Screening crystals of three elements for a target Debye temperature

To find which of 11 crystals of three elements has a Debye temperature of 289 K within 20 K, I calculated the Debye temperature for one candidate at a time with PET-OMat-S in UPET.

Earlier calculations give the following mean nearest-neighbour distances for the candidates:

\begin{tabular}{lr}
\hline
candidate & mean nearest-neighbour distance (Å) \\
\hline
Ca3GeN (Pm-3m) & 2.6110 \\
Ca3SiGe5 (R3) & 2.6851 \\
PtIrGe (half-Heusler) & 2.5210 \\
Nb2NiPt (Pmm2) & 2.7554 \\
Fe2CoAu (Pmmm) & 2.4827 \\
CeAg2As2 (P-3m1) & 2.7387 \\
MgTa2O6 (Cmmm) & 1.9652 \\
AlMo2B2 (Cmmm) & 2.1328 \\
Li3NiC4 (Immm) & 1.7387 \\
CaSiGe (R3m) & 2.6994 \\
VIr3O8 (Cmmm) & 1.9674 \\
\hline
\end{tabular}

A rule of thumb from earlier work on crystals of three elements: where the mean nearest-neighbour distance is larger, the Debye temperature is mostly lower. This guides the choice here. Starting with VIr3O8, the result is 478 K. That is too high, so the next candidate should have a larger mean nearest-neighbour distance: Fe2CoAu, with 2.4827 Å. It gives 299 K. So this crystal is the one, found after two runs.